Search over thickness of a film with (10-10) faces for a target mean nearest-neighbour distance in CdS (wurtzite)

This report covers a search for the thickness of a film with (10-10) faces that gives CdS (wurtzite) a mean nearest-neighbour distance of 2.5237 Å within 0.0020 Å, based on PBE calculations in Quantum ESPRESSO. No settings other than 3.6, 7.3, 10.9 and 14.6 Å can be run.

Starting at 10.9 Å, the result is 2.5086 Å. Below target. A run at 7.3 Å is added to determine the direction and returns 2.4867 Å. The last step went the wrong way. The next run is on the other side, at 14.6 Å, and gives 2.5231 Å. This is within tolerance of the target, and the search ends.